## Finding the share of Ga replaced by Al that gives Ga4SbAs2P (P-42m) the wanted longitudinal speed of sound

At which share of Ga replaced by Al does the longitudinal speed of sound of Ga4SbAs2P (P-42m) come to 5.2 km/s, within 0.1 km/s? We answer this with calculations using PBE in the unnamed code. The settings available for the runs were 0, 25, 50, 75 and 100 %, and no others.

The first run, at 0 %, gives 4.7 km/s. Because the starting setting was already at the edge of the range, a result that is too low leaves the search with only one direction to move in. Trying 25 % next gives 4.9 km/s. The step helped but fell short, so we push on to 75 %. The result is 5.4 km/s. From the last two runs, a linear estimate gives about 55 %. We take the nearest available setting, 50 %, and obtain 5.2 km/s. That is close enough to the target of 5.2 km/s, and the search stops after four runs.